Search over biaxial strain in the (100) plane for a target net spin moment per atom of MnFe2Ni3 (Pmmm)

At which biaxial strain in the (100) plane does the net spin moment per atom of MnFe2Ni3 (Pmmm) come to 1.307 μB, to within 0.006 μB? Calculations with PBEsol in VASP 6.6.1 are used to find out. Settings other than -3.6, -2.4, -1.2 and 0 % cannot be run.

A first calculation at 0 % yields 1.399 μB. Because the first run was made at an end setting and gave a value above the target, the search can continue on one side only. The next run uses -1.2 % and gives 1.325 μB.

The last step went in the right direction but not far enough, so the next run is at -3.6 %. It gives 1.289 μB. A linear estimate from the last two points puts the target near -2.4 %. The run at -2.4 %, the closest available setting, gives 1.305 μB. The result is within the tolerance, so no further runs are needed. Total: four runs.